## Tuning the mean nearest-neighbour distance of NiIBr (R3m) through the biaxial strain in the (0001) plane

The question was at which biaxial strain in the (0001) plane the mean nearest-neighbour distance of NiIBr (R3m) reached 2.6543 Å, within 0.0030 Å. We answered it with rev-vdW-DF2 calculations in VASP. Runs were possible only at 0, +1.5, +3 and +4.5 %.

The search began at 0 %, which gave 2.6179 Å.

So far the result was too low. It is known that stretching a crystal usually moves its atoms apart. That pointed to +3 % as the next setting. The run gave 2.6540 Å. That met the tolerance. The search was over after two runs.